Here the question is which of 14 crystals that contain chromium reaches an effective hole mass of 1.578 mₑ, give or take 0.080 mₑ. The effective hole mass is computed for one candidate at a time, with rev-vdW-DF2 in VASP. The table below gives the band gap for each candidate, taken from earlier calculations.

| candidate | band gap (eV) |
|---|---|
| CrAgP2Se6 (C2) | 0.526 |
| CrBr3 (R-3) | 1.323 |
| CrMo3O12 (Pm) | 1.014 |
| CrHg2O4 (C2/c) | 0.857 |
| Cr3InCl4O4 (Fmm2) | 0.927 |
| Cr2I3Cl3 (Amm2) | 0.863 |
| CrClO (Pmmn) | 0.586 |
| CrCuP2S6 (C2) | 0.658 |
| CrMoO6 (P2_1/m) | 1.313 |
| CrWSe4 (P-6m2) | 0.319 |
| Cr2Br3Cl3 (R3) | 1.416 |
| CrWO6 (Amm2) | 0.967 |
| Cr3AlCl4O4 (Amm2) | 0.837 |
| CrWO6 (P2_1/m) | 0.987 |

Earlier results for crystals that contain chromium show that those with a larger band gap mostly have a larger effective hole mass, and we use this to guide the choice.

We start with Cr3AlCl4O4, which gives 0.998 mₑ.

The result lies below the target, so we pick CrMo3O12, whose band gap of 1.014 eV is larger. Its result is 1.798 mₑ.

A linear estimate from the last two results places the target near a band gap of 0.965 eV. The nearest remaining candidate is CrWO6 (Amm2) (0.967 eV), which yields 1.554 mₑ.

The result is within the tolerance, so this is the crystal we were looking for.